The question is which pressure brings the change in volume per atom of K2ZrMoO6 (P4/mmm) to −1.410 %, with a tolerance of 0.200 %. It is answered with PET-OMat-S calculations in UPET 0.3.1. Results can be obtained for 2, 4, 6 and 8 GPa, and for no setting in between or beyond.

The search begins at 8 GPa, which gives −5.048 %. Starting from an extreme setting gave a value that is too low. That leaves settings on one side only, and the next run, with 4 GPa, gives −2.703 %. A straight line through the last two runs reaches the target at about 1.8 GPa. The nearest available setting is 2 GPa, which gives −1.401 %. This meets the target within the tolerance. The search ends after three runs.